The question is at which pressure the lattice parameter a of HfN (rock salt) reaches 4.4350 Å, within 0.0050 Å. I answered it with PET-OMat-S calculations in UPET. I can only run it at 0, 5, 10 and 20 GPa.

Starting at 0 GPa, I got 4.5339 Å. The current value is too high. The relevant fact here is that pressure usually shortens the lattice parameters. Following it, the next setting is 5 GPa. That run gives 4.5050 Å. Drawing a straight line through the last two points puts the target near 17.1 GPa. The nearest setting I can use is 20 GPa. It gives 4.4340 Å. That is within the tolerance, so the search stops here.

I have put every run in the table below, in order.

| pressure (GPa) | a (Å) |
|---|---|
| 0 | 4.5339 |
| 5 | 4.5050 |
| 20 | 4.4340 |